The question was which of 12 crystals of space group Amm2 had a maximum zone-centre phonon frequency without LO shift of 361.22 cm⁻¹, within 20.00 cm⁻¹. We calculated the maximum zone-centre phonon frequency without LO shift one candidate at a time, with PET-OMAD-S in UPET 0.3.1.

Each candidate had a bulk modulus from previous calculations. These values are listed below.

| candidate | bulk modulus (GPa) |
|---|---|
| Hf2Ru3MoSi3 | 214 |
| InAuSn | 68 |
| TaNbSi2 | 173 |
| HfTaNb4N6 | 286 |
| Cd7HgTe2Se6 | 48 |
| Ga4BiSb3 | 46 |
| Mg3B5C | 163 |
| SrHfPt2 | 61 |
| Cs2HgGeCl6 | 23 |
| TaCuSe3 | 73 |
| TiTaAl4 | 122 |
| Na4Au2SeC | 37 |

For crystals of space group Amm2, earlier data linked bulk modulus and maximum zone-centre phonon frequency without LO shift. A higher bulk modulus mostly came with a higher maximum zone-centre phonon frequency without LO shift. That guided which candidate we tried. A first calculation on Hf2Ru3MoSi3 gave a maximum zone-centre phonon frequency without LO shift of 433.24 cm⁻¹. Too high. The next candidate needed a lower bulk modulus. TaNbSi2 had 173 GPa and gave 414.90 cm⁻¹. From the last two results, a straight line pointed to a bulk modulus near 53 GPa. We took Cd7HgTe2Se6, whose bulk modulus was 48 GPa. It gave 187.34 cm⁻¹. The linear estimate gave a bulk modulus of about 144 GPa. Mg3B5C, at 163 GPa, was the nearest candidate left. Its result was 910.97 cm⁻¹. A straight line through the last two results put the target at a bulk modulus of about 76 GPa. Of the crystals left, TaCuSe3 came nearest, with 73 GPa. It gave 242.65 cm⁻¹. This was too low. We picked TiTaAl4, with a higher bulk modulus of 122 GPa. The result was 347.62 cm⁻¹. This was the crystal we were looking for. The search stopped.